Among 13 films with (010) faces, we look for one whose ionisation energy comes to 9.18 eV within 0.07 eV, calculating the ionisation energy with PBE+D3(BJ) in VASP 6.6.1 for one candidate after another. The crystal structures used here had been relaxed beforehand with PBE. The band gap of each candidate is already known from earlier calculations and is listed in the following table.

```
candidate         crystal structure                     film  band gap (eV)
Al2InP3(010)                      –   12 Å, P at the surface            1.1
AlGa2SbAs2(010)                Imm2                   18.8 Å            0.6
Zn3TeSeS(010)                    Cm                    4.1 Å            2.5
Ge2N2O(010)                  Cmc2_1                    5.8 Å            1.4
CaF2(010)                      Pnma                    3.6 Å            7.4
Al2InP2N(010)                     –   12 Å, N at the surface            0.5
Ca4LiGaAs4(010)                  Cm                    4.2 Å            1.0
Al2InAsP2(010)                    –  12 Å, As at the surface            1.0
SiO2(010)                        Cc                   13.2 Å            1.6
Al2GaInP4(010)                   Cm                    9.9 Å            1.1
GaAlN2(010)                      Cm                    7.9 Å            2.1
Al4InAs2P3(010)                  Cm                    6.0 Å            0.5
Al2Ga2InAs5(010)                 Cm                    6.2 Å            0.4
```

The candidates are chosen with a rule drawn from earlier results for films with (010) faces, in which those with a larger band gap have mostly shown a higher ionisation energy.

The first candidate is Al2Ga2InAs5(010), whose ionisation energy comes out as 5.15 eV. This is too low, so a crystal with a larger band gap comes next: CaF2(010), whose band gap is 7.4 eV. It gives 9.14 eV. With this value inside the tolerance, the crystal in question has been found.